I wanted to know at which pressure the Fermi velocity of NbB2 (P6/mmm) would come to 8.34 ×10⁵ m/s, within 0.01 ×10⁵ m/s. This was worked out with PBEsol calculations in the unnamed plane-wave code. For this question, the available settings were 0, 2, 4 and 6 GPa, and each run used one of these values.

A first run was made at 0 GPa. It gave 8.24 ×10⁵ m/s. Since the first run had been at the end of the available settings and its value was too low, the remaining candidates all lay on one side. Running 4 GPa next gave 8.36 ×10⁵ m/s.

Since the target fell between the values at 0 GPa and 4 GPa, I chose 2 GPa, which lies between them. This gave 8.30 ×10⁵ m/s. Although the target of 8.34 ×10⁵ m/s fell between the results of 2 GPa and 4 GPa, neither of these neighbouring settings came within the tolerance, so the search found no setting. The nearest result was 8.36 ×10⁵ m/s, obtained with 4 GPa. Linear interpolation placed the target at roughly 3.3 GPa.